# Finding the biaxial strain in the (001) plane at which Si7Ge (Cm) reaches a target volume per atom

To find the biaxial strain in the (001) plane that brings the volume per atom of Si7Ge (Cm) to 21.135 Å³ (tolerance 0.050 Å³), we ran a series of PBEsol calculations in GPAW. Only the settings 0, +1.2, +2.4 and +3.6 % are accessible in the present set of runs.

Starting from 0 %, we obtain 20.441 Å³.

At this stage the result was too low. It is known that stretching a crystal usually gives it more volume, so +1.2 % was chosen next, giving 20.773 Å³.

A straight line through the last two runs reaches the target at about +2.5 %. The nearest available setting, +2.4 %, gives 21.109 Å³.

This lies within the tolerance, and the search for 21.135 Å³ ended after three runs.